This section describes a search among 8 crystals that contain oxygen for a maximum zone-centre phonon frequency without LO shift of 915 cm⁻¹, with a tolerance of 7 cm⁻¹. Calculations are performed with HISS+SOC in the unnamed code, one candidate at a time.

For all candidates, the mean atomic mass is available in advance, as listed below.

| candidate | structure | mean atomic mass (u) |
|---|---|---|
| WO3 | ReO3 type | 58.0 |
| IrO2 | rutile | 74.7 |
| SrW2O6 | C2/m | 61.3 |
| MgSb2O6 | C2/m | 40.4 |
| MgBi2O6 | C2/m | 59.8 |
| BaW2O6 | C2/m | 66.8 |
| Ca2ZnWO6 | I4/m | 42.5 |
| MgP2O6 | C2/m | 20.2 |

Earlier results for crystals that contain oxygen show that those with a higher mean atomic mass mostly have a lower maximum zone-centre phonon frequency without LO shift. This is used to guide the choice of candidates.

For MgP2O6, the first candidate, the calculated maximum zone-centre phonon frequency without LO shift is 1338 cm⁻¹.

A higher mean atomic mass is sought in the next candidate because the last result lies above the target. This leads to WO3, with 58.0 u, which gives 601 cm⁻¹.

From the last two results, a linear estimate points to a mean atomic mass of roughly 41.9 u. Among those left, Ca2ZnWO6 is closest with 42.5 u. It returns 914 cm⁻¹.

The search ends here, since this crystal reaches the target of 915 cm⁻¹ within the tolerance after three runs.